Searching films that contain strontium for a chosen ionisation energy

Among 10 films that contain strontium, we look for one with an ionisation energy of 6.581 eV, within 0.100 eV. We calculate candidates one by one with PBE0@PBE in GPAW. The calculations start from crystal structures that PBEsol has already relaxed. Previous calculations supply the band gap for all candidates, which the table shows.

```
candidate,crystal structure,film,band gap (eV)
BaSrTe2(110),–,"10 Å, Sr at the surface",3.121
BaSrZr2O6(100),I-42m,5.8 Å,5.811
SrCaO4(100),I422,9.7 Å,4.780
BaSrO2(110),P4/mmm,10.7 Å,3.932
Sr2MgH6(10-10),P-3m1,18.7 Å,3.150
Sr2ZnWO6(010),P2_1/c,5.6 Å,5.420
BaSrH2Cl2(100),–,"9 Å, Sr at the surface",5.886
SrMgO2(001),Pnma,16.3 Å,5.155
Sr2SO(11-20),R-3m,7.8 Å,3.955
SrLi4P2(10-10),R-3m,6.1 Å,1.346
```

Earlier results for films that contain strontium show that those with a larger band gap mostly have a higher ionisation energy. We use this to guide the choice.

For SrCaO4(100), our first candidate, the ionisation energy is 5.462 eV. Since the value lies below the target, we move to a larger band gap and take BaSrH2Cl2(100), at 5.886 eV. It yields 6.735 eV. Linear estimate: a band gap of about 5.752 eV. Among the remaining crystals, BaSrZr2O6(100) (5.811 eV) comes nearest, and its result is 6.639 eV. This crystal meets the requirement, and we end the search.